Which of 9 crystals of space group P-3m1 has a band gap of 1.17 eV, within 0.05 eV? The candidates were calculated one at a time with LDA+U in SIESTA 5.4.2 to answer this.

Earlier calculations give the mean nearest-neighbour distance of every candidate, and these values are collected in the following table.

```
candidate  mean nearest-neighbour distance (Å)
Sr2NiPtO6                                 2.03
ScAlCu2O4                                 1.87
ScInCu2O4                                 1.89
ScGaCu2O4                                 1.87
AlGaCu2O4                                 1.86
AlInCu2O4                                 1.88
Ca2NiPtO6                                 1.98
TiGeO4                                    1.75
AlInCu2S4                                 2.22
```

Among crystals of space group P-3m1, a larger mean nearest-neighbour distance has mostly gone along with a smaller band gap in earlier results, which served as a guide in this search.

ScAlCu2O4 is taken first, and its band gap comes to 2.24 eV.

The value is too high, which points to a crystal with a larger mean nearest-neighbour distance, and Sr2NiPtO6, whose mean nearest-neighbour distance is 2.03 Å, yields 1.09 eV.

Drawing a straight line through the last two points gives a mean nearest-neighbour distance of roughly 2.02 Å for the target, and the nearest remaining candidate, Ca2NiPtO6 (1.98 Å), yields 1.18 eV.

This is the crystal the search was looking for, so no further candidates were examined.